Here I look among 11 crystals that contain potassium for one with a band gap of 1.048 eV within 0.200 eV, calculating each candidate in turn with HSE06@PBE in GPAW. I took the crystal structures from earlier relaxations with PBEsol.

For every candidate the mean atomic mass is known beforehand:

| candidate | mean atomic mass (u) |
|---|---|
| K3IO (Pm-3m) | 52.0 |
| KYZr2O6 (P4/mmm) | 40.6 |
| KCaCO3F (P-6m2) | 22.6 |
| K5NaP2 (P3m1) | 35.1 |
| KGaSnO4 (P6_3) | 41.6 |
| KLiSb2F12 (R-3m) | 32.3 |
| KClO3 (R3m) | 24.5 |
| KBaNbPbO6 (F-43m) | 57.3 |
| RbKPtI6 (F-43m) | 120.1 |
| K3NaTeSeO6 (P3) | 36.9 |
| K2Na2I2O (I4/mmm) | 56.3 |

I choose using a trend from earlier results for crystals that contain potassium: where the mean atomic mass is higher, the band gap is mostly smaller. The first candidate is KBaNbPbO6. Its band gap is 3.164 eV. To bring the value down I need a higher mean atomic mass, so I calculate RbKPtI6 (120.1 u) and find 0.941 eV. This crystal meets the requirement, and the search ends.